Which of the crystals that contain vanadium has the Young's modulus I want?

I look for a Young's modulus of 525.4 GPa, within 10.0 GPa, among 12 crystals that contain vanadium. The calculations are done with PET-MAD-S 1.6 in UPET, one crystal at a time. Here is the formation energy of each candidate, as found in earlier calculations.

```json
[
  {"candidate": "V4C (Pm-3m)", "formation energy (eV/atom)": -0.16},
  {"candidate": "TiVSi2 (R-3m)", "formation energy (eV/atom)": -0.26},
  {"candidate": "V5Al (Cmmm)", "formation energy (eV/atom)": -0.12},
  {"candidate": "Ti2VWSi8 (C222)", "formation energy (eV/atom)": -0.44},
  {"candidate": "Ta2Nb3VN6 (P3m1)", "formation energy (eV/atom)": -1.35},
  {"candidate": "TaV3C4 (Pm-3m)", "formation energy (eV/atom)": -0.60},
  {"candidate": "HfTaVC3 (C2/c)", "formation energy (eV/atom)": -0.79},
  {"candidate": "TiVSi4 (C2/m)", "formation energy (eV/atom)": -0.43},
  {"candidate": "Ta2NbV3N6 (P31m)", "formation energy (eV/atom)": -1.00},
  {"candidate": "TiTaVSi6 (P2)", "formation energy (eV/atom)": -0.48},
  {"candidate": "Ta3V3GaGe (R3)", "formation energy (eV/atom)": -0.23},
  {"candidate": "VSiGe (I4mm)", "formation energy (eV/atom)": -0.18}
]
```

I rely on a pattern seen earlier for crystals that contain vanadium: those with a higher formation energy mostly show a lower Young's modulus.

1. The first candidate is V5Al. It gives 151.6 GPa.
2. Since the value lies below the target, I choose a crystal with a lower formation energy. This is Ta2Nb3VN6 (−1.35 eV/atom), which gives 523.3 GPa.

This is close enough to the target of 525.4 GPa, so I stop here with this crystal after two runs.